Search over strain along [0001] under uniaxial stress for ScGaCu2O4 (P-3m1). Target volume per atom: 11.847 Å³ within 0.005 Å³. Each run is a PBEsol calculation in VASP 6.6.1. The available settings are -1.6, -0.8, 0, +0.8 and +1.6 %. No others can be run.

The search starts at 0 %, which gives 11.790 Å³. The value so far is too low. It is known that stretching a crystal usually gives it more volume. So the next setting is +0.8 %. It gives 11.817 Å³. By a straight line through the last two results, the target lies near +1.69 %. +1.6 % is the closest setting available. It yields 11.847 Å³. The target was 11.847 Å³. This result is within the tolerance. No further runs are needed.